Target: a volume per atom of 25.2 Å³ for CdSe (wurtzite), within 0.2 Å³. The share of Cd replaced by Zn is varied, and each run is calculated with Stillinger-Weber in LAMMPS. Results can be obtained for 0, 25, 50, 75 and 100 %, but not for intermediate or other settings.

The run at 0 % comes first and gives 27.7 Å³.

With the value of the first run too high at the extreme setting, the search can proceed in one direction only. It continues with 50 %, giving 25.1 Å³.

With the target of 25.2 Å³ met within tolerance, no further run is needed. The search took two runs.